At which biaxial strain in the (001) plane does the minimum direct gap of HfTiSi2O8 (I-4m2) reach 4.07 eV, within 0.02 eV? Calculations with HSEsol in VASP answer the question. The geometries come from an earlier relaxation with PBE. Calculations are available only at -2.4, -1.2, 0, +1.2 and +2.4 %.

The calculation at +2.4 %, the first in the series, gives 3.98 eV. The search began at the end of the range of settings, where the result came out too low. This leaves settings on one side only. With +1.2 % the calculation gives 4.08 eV.

Since the value is now within the tolerance, no further runs are needed. The search took two runs in all. To hit exactly 4.07 eV, interpolation between the runs suggests a setting of about +1.32 %.